At which biaxial strain in the (0001) plane does the density of La2O3 (P6/mmm) come to 5.006 g/cm³, within 0.020 g/cm³? This is answered with PBEsol in VASP. Values can be obtained at -2, -1, 0, +1 and +2 %, but not in between.

Starting at 0 %, the value is 4.843 g/cm³.

So far the value is too low. It is known that stretching a crystal usually lowers its density. The search therefore moves to -2 %, which gives 5.000 g/cm³.

With this, the target is reached. Two runs were needed in total.